The question is which of 11 crystals that contain barium has a band gap of 0.64 eV, within 0.10 eV. The band gap is calculated for one candidate at a time with LDA in GPAW 26.7.0.

For each candidate we already have the volume per atom from earlier calculations:

| candidate | volume per atom (Å³) |
|---|---|
| BaCN2 (R-3m) | 19.4 |
| BaZr2PbO6 (Amm2) | 14.1 |
| BaAl4 (I4/mmm) | 22.4 |
| Ba2Mg4BiAs3 (Cm) | 27.3 |
| BaCO3 (R32) | 16.2 |
| Ba2TiVS6 (P-3m1) | 20.7 |
| BaSnO3 (cubic perovskite) | 13.6 |
| Ba2ZrTiO6 (Amm2) | 13.4 |
| Ba2HfTiO6 (Fm-3m) | 13.1 |
| Ba2CaZr4PbO12 (I4/mmm) | 13.8 |
| BaNaAs (P-6m2) | 29.1 |

To choose the next candidate, it helps that for crystals that contain barium a larger volume per atom has mostly gone with a smaller band gap in earlier results.

Starting with Ba2HfTiO6, the calculated band gap is 2.44 eV.

This is too high. Going to a larger volume per atom leads to BaCN2, at 19.4 Å³, which gives 2.64 eV.

BaCN2 does not follow the rule of thumb: its result is further from the target. So other factors besides the volume per atom play a role. Since the result is too high, I moved to a crystal with a larger volume per atom, namely Ba2Mg4BiAs3 (27.3 Å³), which gives 0.57 eV.

That is within tolerance, so this crystal is the answer to the search.